For Ga4SbAs3 (R3m), the biaxial strain in the (0001) plane required to bring the density to 5.638 g/cm³, within 0.010 g/cm³, was established by a series of LDA calculations with SIESTA. The search is limited to the values -2.4, -1.6, -0.8 and 0 %, at which calculations can be performed.

At 0 %, a value of 5.433 g/cm³ was obtained. The value obtained so far was too low. Since stretching a crystal usually lowers its density, the search moved to -0.8 %, which gave 5.499 g/cm³. The target is reached at about -2.48 % according to a straight line through the last two results. At -2.4 %, the closest available setting, 5.635 g/cm³ was found. The deviation from the target of 5.638 g/cm³ is smaller than the tolerance, and the search was stopped at this point.